## CoNi2IrSi4 (Pm): mean nearest-neighbour distance against biaxial strain in the (001) plane

For CoNi2IrSi4 (Pm), the mean nearest-neighbour distance depends on the biaxial strain in the (001) plane. Using PET-MAD-S 1.6 in UPET 0.3.1, we search for the biaxial strain in the (001) plane that gives 2.279 Å, within 0.001 Å. Consider only -2.4, -1.2, 0, +1.2 and +2.4 %, since runs at any other setting are not possible here.

The run at −1.2 % returns 2.286 Å. The value so far is too high. Since stretching a crystal usually moves its atoms apart, the next setting is −2.4 %. It gives 2.279 Å. This meets the target of 2.279 Å within the tolerance. The search ends after two runs.